Tuning the mean nearest-neighbour distance of W3MoSi8 (C2/m) by pressure

Calculations with PBEsol in GPAW are used to find the pressure that gives W3MoSi8 (C2/m) a mean nearest-neighbour distance of 2.587 Å, with a tolerance of 0.001 Å. Runs are available at 0, 2.5, 5 and 10 GPa and at no intermediate or further settings.

The first calculation is done at 0 GPa and gives 2.596 Å. It is known that pressure usually brings the atoms closer together. With the current value too high, this points to 5 GPa as the next setting. The run gave 2.583 Å. A linear estimate based on the last two runs gives 3.5 GPa. This is rounded to the nearest available setting, 2.5 GPa, which gives 2.589 Å. No available setting meets the target. The neighbouring settings 2.5 GPa and 5 GPa give results on either side of 2.587 Å, both outside the tolerance. 2.5 GPa comes closest with 2.589 Å, and linear interpolation places the target at about 3.3 GPa.